Search over the pressure for GaAu4Pb (R3), target volume per atom 18.9 Å³, tolerance 0.1 Å³. Method PBEsol, program VASP. Settings that can be run are limited to 0, 3, 6 and 12 GPa.

Initial setting 0 GPa. Result: 19.5 Å³. With the value too high, 6 GPa is taken next, since pressure lowers the volume per atom. Obtained: 18.4 Å³.

A straight line through the last two runs reaches the target at about 3.3 GPa. Nearest available setting 3 GPa: 18.9 Å³. That meets the target 18.9 Å³ within tolerance. Search stopped after three runs.